# Search over biaxial strain in the (001) plane for a target band gap in ZrTiO4 (I-4m2)

We look for the biaxial strain in the (001) plane that gives ZrTiO4 (I-4m2) a band gap of 2.225 eV, to within 0.010 eV, using PBEsol in FLEUR. The structures come from an earlier relaxation with PBE, a different method from the one used here. We can run the calculations only at -1.6, -0.8, 0, +0.8 and +1.6 %.

Starting point 0 %. Result: 2.181 eV. That is too low, and one run does not show which way to go. A second run at +1.6 % gives 2.062 eV. The linear estimate from the last two runs points to -0.59 %. We run at -0.8 %, the closest setting we have, and get 2.250 eV. The search ends here without a setting that fits. Results for -0.8 % and 0 % lie on either side of 2.225 eV, and neither is close enough. Of the two, -0.8 % is closest, giving 2.250 eV. Interpolating linearly between them gives about -0.51 %.